For Sc4InN5 (I4/m), which biaxial strain in the (001) plane gives a volume per atom of 11.59 Å³, within 0.02 Å³? I find out by running PBEsol calculations in VASP. For this exercise, runs are possible at -1.5, -0.75, 0, +0.75 and +1.5 % only.

At -0.75 %, the first result is 11.36 Å³.

With the value too low, I look at what we know: stretching a crystal usually gives it more volume. This points me to +0.75 %, and that run gives 11.59 Å³.

The result lies within the tolerance, so I am done after two runs.